Here the task is to tune the share of Ag replaced by Cu until the Young's modulus of AgBr (zinc blende) is 22.73 GPa, within 1.00 GPa. The runs are done with PBEsol in VASP. In this exercise, calculations are limited to 0, 25, 50, 75 and 100 %.

We start at 0 % and get 11.64 GPa. With 25 %, the next run gives 15.51 GPa. This is the only direction left, because the first run used the last setting at one end of the range and its value was too low. Fitting a straight line through the last two runs gives about 72 % for the target. The next run is therefore at 75 %, the nearest available setting, and gives 22.16 GPa. This lies within the tolerance of the target, so no further runs are needed.